For GaAlN2 (P3m1), the aim is a minimum direct gap of 2.749 eV, within 0.005 eV. The biaxial strain in the (0001) plane is varied, and each setting is calculated with PBE in VASP. Calculations are available only at -1, -0.5, 0, +0.5 and +1 %.

The initial run is made at 0 % and gives 2.696 eV. The result lies below the target. A single run gives no direction, so the next run is at −1 %. This yields 2.746 eV. The target is reached at −1 %, where the value is 2.746 eV. Altogether two runs were made.